Adjusting biaxial strain in the (001) plane to reach a target volume per atom in CoNiSi4 (P4/mmm)

At which biaxial strain in the (001) plane does the volume per atom of CoNiSi4 (P4/mmm) come to 12.722 Å³, to within 0.020 Å³? This question is addressed through PBE calculations carried out in VASP 6.6.1. Calculations can be carried out only at the following settings: -3.6, -2.4, -1.2 and 0 %.

The initial run was made at 0 % and produced 12.979 Å³. The value obtained so far is too high. Since stretching a crystal usually gives it more volume, the next run was made at −1.2 %, which gives 12.852 Å³. A linear estimate from the last two results places the target at about −2.4 %. The run was made at −2.4 %, the closest setting available, and yielded 12.736 Å³. The search is therefore complete: −2.4 % gives 12.736 Å³, which meets the target.